# The biaxial strain in the (0001) plane at which ZnCdSn2O6 (R3) reaches a target band gap

The aim is to find the biaxial strain in the (0001) plane at which the band gap of ZnCdSn2O6 (R3) reaches 1.02 eV, to within 0.01 eV. This is determined from calculations with PBE in CP2K. The settings open to calculation are limited to -1, -0.5, 0, +0.5 and +1 %.

The initial calculation, at +0.5 %, returns 0.97 eV.

As the result is too low and the direction is not yet known, a further run is made at -0.5 %. This gives 1.07 eV.

The last two runs, joined by a straight line, reach the target at approximately 0.00 %. The next run is therefore at 0 %, which gives 1.03 eV.

This meets the target within the tolerance, so the search is complete after three runs.